Matching a set volume per atom within a group of crystals of four elements

Task: find which of 11 crystals of four elements has a volume per atom of 14.362 Å³ within 0.800 Å³, calculating the volume per atom with SevenNet-0+D3(BJ) in SevenNet for one candidate at a time. Each candidate's mean atomic mass is known beforehand and given below.

```
candidate	structure	mean atomic mass (u)
ScAl2InO6	R3	30.97
HfSi2SnO8	I-4m2	40.11
MgZn2Cd3O6	C2	49.02
La3GdPt4Bi4	P-43m	182.52
CaSc2ZrO6	P4/mmm	31.72
HfPtSnSe6	P3m1	107.35
ScGa2Cu3O6	C2/m	39.25
SrCaZr2O6	Imm2	40.61
AlGaIn2Sb4	R3m	101.67
Mg2Zn3Cd2S7	R3m	49.57
K2CaH2I2	P4/mmm	53.44
```

Among crystals of four elements, a higher mean atomic mass has mostly gone with a larger volume per atom in earlier results, and the choice follows this. ScGa2Cu3O6 comes first and yields 11.665 Å³. Below the target, so a higher mean atomic mass is needed: K2CaH2I2, at 53.44 u, gives 31.437 Å³. A linear estimate places the target near a mean atomic mass of 41.19 u. Of the remaining candidates, SrCaZr2O6 (40.61 u) is closest and yields 13.696 Å³. This is the crystal sought. The search took three runs.